Question: which of 9 crystals that contain titanium has a formation energy of -2.9721 eV/atom, within 0.1000 eV/atom? We calculate the formation energy one candidate at a time, using SevenNet-0 in SevenNet 0.13.0.

We already have mean nearest-neighbour distances for all candidates from earlier calculations. They are listed below.

| candidate | structure | mean nearest-neighbour distance (Å) |
|---|---|---|
| Hf2Ti3N5 | I4/mmm | 2.1202 |
| HfTiAsC | P4/mmm | 2.4438 |
| Zr2HfTiO8 | R3m | 2.1446 |
| ZrTi2NbO8 | P-1 | 2.0002 |
| Sm2TiAlO6 | R-3 | 2.0072 |
| Ti2Cu3 | P4/nmm | 2.5871 |
| Ti3NbMn4 | Fmmm | 2.5960 |
| TiAlCoCu | P4mm | 2.5179 |
| ZrTiN2 | P-6m2 | 2.1997 |

For crystals that contain titanium, earlier results link mean nearest-neighbour distance and formation energy. A larger mean nearest-neighbour distance usually means a higher formation energy. The choice follows that link.

Candidate 1 is ZrTiN2. It gives -1.6442 eV/atom.

Above target. The next choice is ZrTi2NbO8, with a smaller mean nearest-neighbour distance of 2.0002 Å. Its result is -2.9683 eV/atom.

The result is close enough to the target. So this crystal is the one we wanted.